## Locating a crystal with a set Fermi velocity among crystals of space group P-6m2

Which of 10 crystals of space group P-6m2 has a Fermi velocity of 3.74 ×10⁵ m/s, within 0.30 ×10⁵ m/s? The Fermi velocity is calculated with LDA in GPAW 26.7.0, one candidate at a time. Geometries come from a prior relaxation with PBE.

The mean atomic mass of each candidate is already known:

```
candidate  mean atomic mass (u)
TaWN2                      98.2
AlIn3                      92.9
GaAgAu2                   142.9
NbMoN2                     54.2
AlCo2Cu                    52.1
TiMoN2                     43.0
AgAu2Sn                   155.1
GaIr2Sb                   144.0
TaNbP2                     84.0
HfTaC2                     95.9
```

Among crystals of space group P-6m2, those with a higher mean atomic mass have mostly had a higher Fermi velocity in earlier results, and the search uses this.

1. For TiMoN2, the first candidate, the Fermi velocity is 2.58 ×10⁵ m/s.
2. The value lies below the target, so NbMoN2 is chosen for its higher mean atomic mass, 54.2 u. It yields 3.87 ×10⁵ m/s.

That is close enough to the target, and this crystal is the one looked for.